Finding the strain along [110] under uniaxial stress that gives SrC2 (I4/mmm) a target volume per atom

The task is to find the strain along [110] under uniaxial stress at which the volume per atom of SrC2 (I4/mmm) reaches 18.807 Å³, within 0.040 Å³. Each run is a PBE calculation in GPAW 26.7.0. Calculations can be performed at -3, -1.5, 0, +1.5 and +3 % only.

At 0 %, the first run yields 19.236 Å³. It is known that stretching a crystal usually gives it more volume. As the value so far is too high, -3 % is the appropriate next setting. It yields 18.822 Å³. The run at -3 %, with 18.822 Å³, meets the target of 18.807 Å³. In total the search needed two runs.